Calculations with G0W0@PBE in ABINIT 10.8.3 are made, candidate by candidate, to find which of 8 crystals of space group R3m reaches a minimum direct gap of 1.522 eV within 0.090 eV. The crystal structures had been relaxed beforehand with r2SCAN.

Values of mean atomic mass, already known, are tabulated for the candidates below.

```
candidate,mean atomic mass (u)
AgPO3,37.4
KNbSe3,73.8
BaTiO3,46.6
AgAsO3,46.2
AgNO3,34.0
CaTiO3,27.2
BaCO3,39.5
KNbO3,36.0
```

For crystals of space group R3m, earlier results indicate that the minimum direct gap is mostly smaller where the mean atomic mass is higher. Candidates are chosen accordingly.

A value of 2.474 eV is calculated for the first candidate, AgAsO3. A higher mean atomic mass is sought because the last value is too high. The candidate BaTiO3 (46.6 u) is taken and gives 4.212 eV. Contrary to the rule of thumb, the value for BaTiO3 lies further from the target. The mean atomic mass is therefore not the only factor, and the search goes on. With the result too high, KNbSe3 is calculated next, as its mean atomic mass of 73.8 u is higher. The value obtained is 1.568 eV. The crystal sought is thereby found, and no further candidates are examined.